We are looking for a crystal among 11 films with (100) faces whose ionisation energy is 5.229 eV, give or take 0.090 eV. Each candidate is calculated separately with PBE in VASP 6.6.1. We did not relax the structures with the same method. They had already been relaxed with PBEsol. Earlier calculations give the band gap for each of the candidates, as listed below.

\begin{tabular}{lrrr}
\hline
candidate & crystal structure & film & band gap (eV) \\
\hline
GaIn2Sb2As(100) & Imm2 & 8.8 Å & 0.8 \\
ZrHfSe4(100) & I-4m2 & 7.9 Å & 0.4 \\
ZrTiO4(100) & Pmn2\_1 & 7.8 Å & 3.8 \\
BaHCl(100) & – & 9 Å, Ba at the surface & 3.6 \\
Si3Ge(100) & Fmm2 & 11.7 Å, H-capped & 0.8 \\
ZrO2(100) & P4\_2/nmc & 10.8 Å & 3.5 \\
In2BAsP2(100) & I-4m2 & 3.8 Å & 0.3 \\
Hf3SiO8(100) & Cmmm & 9.9 Å & 1.8 \\
PbBr2(100) & rutile & 17.6 Å & 2.6 \\
Mg2Si2SeO5(100) & – & 12 Å, Se at the surface & 0.8 \\
Sb2PClO(100) & P4/nmm & 7.8 Å & 0.5 \\
\hline
\end{tabular}

For films with (100) faces, earlier results suggest that the band gap and the ionisation energy rise together: a larger band gap mostly means a higher ionisation energy. The choice of candidate follows this rule.

Our first candidate, In2BAsP2(100), gives an ionisation energy of 4.292 eV. The value is below the target, so we go to a larger band gap. Hf3SiO8(100), with 1.8 eV, gives 6.372 eV. The value is above the target, so we go to a smaller band gap. ZrHfSe4(100), with 0.4 eV, gives 5.404 eV. The search stops here with no hit. Judging from the results and the selection rule, the band gap of the wanted crystal should lie between 0.3 eV and 0.4 eV, and no candidate left on the list has a band gap in that window. For reference, the nearest value came from ZrHfSe4(100): 5.404 eV.